Finding the biaxial strain in the (100) plane that gives ZnCdW2O8 (P2) a set minimum direct gap

At which biaxial strain in the (100) plane does the minimum direct gap of ZnCdW2O8 (P2) come to 3.62 eV, within 0.01 eV? We find out with LAK in VASP 6.6.1. We take the structures as relaxed with PBEsol. We can run the calculation only at -0.8, 0, +0.8 and +1.6 %.

At 0 % the calculation gives 3.64 eV. Too high. To find the direction we need a second point. At +1.6 % the result is 3.59 eV. The last two runs give a linear estimate of about +0.64 %. We choose +0.8 %, the closest setting, and find 3.62 eV. That is close enough to 3.62 eV, and we stop here after three runs.